Using UPET with PET-MAD-S 1.6, we search for the pressure that brings the lattice parameter a of Si2C3 (R3m) to 2.766 Å within 0.002 Å. Calculations are available only at 0, 3, 6, 9 and 12 GPa.

A first calculation at 0 GPa returns 2.789 Å. The value obtained so far is too high. It is known that pressure usually shortens the lattice parameters, so the search moves to 3 GPa and obtains 2.776 Å.

Drawing a straight line through the last two results points to about 5.3 GPa. The run at 6 GPa, closest to this, gives 2.766 Å. This lies within the tolerance, and the search ends after three runs.